Calculations with PBEsol in Quantum ESPRESSO 7.5 tell us at which share of Cd replaced by Zn the longitudinal speed of sound of CdS (zinc blende) equals 5.1 km/s within 0.1 km/s. Only the settings 0, 25, 50, 75 and 100 % are available for a run, and the search stays within them.

The search begins at 0 %, which gives 4.2 km/s. The search starts at the end of the available range, but the value there is too low. As a result, every remaining candidate lies on one side, and 50 % comes next. It yields 4.7 km/s. A linear estimate from the last two runs puts the target near 90 %. We run the nearest available setting, 100 %, and obtain 5.5 km/s. A straight line through the last two runs reaches the target at about 75 %. The nearest available setting is 75 %, and it gives 5.0 km/s. This lies within the tolerance, so the search stops after four runs.